This search looks for the shear strain between [100] and [001] that gives TaAlRu2 (P4/mmm) a mean nearest-neighbour distance of 2.64 Å, allowing 0.01 Å. All runs are done in the unnamed code with PBE. Runs are possible only at the following settings: 0, +1.8, +3.6 and +5.4 %.

Starting point: 0 %, with a result of 2.67 Å. Because the starting setting lies at the edge of the range and its result is too high, the remaining settings all lie on one side. Of these, +3.6 % is run next and yields 2.64 Å. With this result inside the tolerance of the target, the search is complete.